We search for the strain along [001] under uniaxial stress that brings the uniaxial stress of HfSiO4 (Cmmm) to 5.090 GPa within 0.500 GPa, using PBE in VASP. Runs are available at -1.5, -0.75, +0.75 and +1.5 % and at no other setting.

The search begins at +0.75 %, which gives 2.581 GPa. With the value too low, the study turns to the side that the physics favours, because more stretching needs more tensile stress. It runs +1.5 % and obtains 5.032 GPa. This falls inside the tolerance, and no further run is needed.